This search finds the share of Se replaced by Te that gives ZnSe (zinc blende) a mean nearest-neighbour distance of 2.55 Å, within 0.01 Å. Each run is a PBE+U calculation in the unnamed plane-wave code. No setting other than 0, 25, 50, 75 and 100 % can be run.

Starting at 0 %, the value is 2.49 Å. An extreme setting was tried first and returned a value below the target. The search continues on the one side left, with 25 %, which gives 2.53 Å.

Right direction, not far enough. The run at 50 % gives 2.56 Å. The result lies close enough to 2.55 Å, within the tolerance, and the search is complete.

Each run mentioned above appears in the table below, earliest first.

| share replaced (%) | mean nearest-neighbour distance (Å) |
|---|---|
| 0 | 2.49 |
| 25 | 2.53 |
| 50 | 2.56 |